**Identifying a crystal with a specified Young's modulus among crystals of space group I2_12_12_1**

The aim was to find which of 11 crystals of space group I2_12_12_1 has a Young's modulus of 89.98 GPa, within 2.00 GPa. Candidates were calculated one after another using PET-MAD-S 1.6 in UPET.

The following table reports, for each candidate, the volume per atom obtained in earlier calculations.

```
candidate     volume per atom (Å³)
ZnSnAsP                      23.95
HgSiSbAs                     27.18
ZnSnSbAs                     28.25
BeGeAsP                      18.71
AlCuBrN                      16.32
Zn3Sn2PbAs5P                 25.29
MgSnAsP                      26.46
CdPbAsP                      28.36
ZnSiSbAs                     24.43
AlGaSbAs                     25.85
InAg5AuSn                    18.73
```

For crystals of space group I2_12_12_1, earlier results indicate that the Young's modulus is mostly lower where the volume per atom is larger. The choice of candidates follows this trend. We started with HgSiSbAs, which gave 70.50 GPa. Since the value was below the target, we chose a crystal with a smaller volume per atom. The choice was ZnSnAsP, at 23.95 Å³, which gave 89.65 GPa. It is therefore the crystal that was looked for. The search required two runs.